**Matching a required volume per atom of Cu2NF (P-4m2) through the biaxial strain in the (001) plane**

The aim of this part was to find the biaxial strain in the (001) plane at which the volume per atom of Cu2NF (P-4m2) reached 11.744 Å³, within 0.020 Å³. To answer this, calculations were run with PBE in VASP 6.6.1. The only settings at which runs could be carried out were -2.4, -1.6, -0.8 and 0 %.

The first setting tried was 0 %, and the result was 12.116 Å³.
At this point the value was too high. From physics, stretching a crystal usually gives it more volume. Following this, −0.8 % was run next and gave 11.991 Å³.
A linear estimate based on the last two runs gave about −2.38 %. The run at the nearest available setting, −2.4 %, gave 11.746 Å³.
This result was close enough to the target of 11.744 Å³, and the search was stopped after three runs.

The following table summarises the runs described above in the order in which they were performed.

| strain (%) | volume per atom (Å³) |
|---|---|
| 0 | 12.116 |
| −0.8 | 11.991 |
| −2.4 | 11.746 |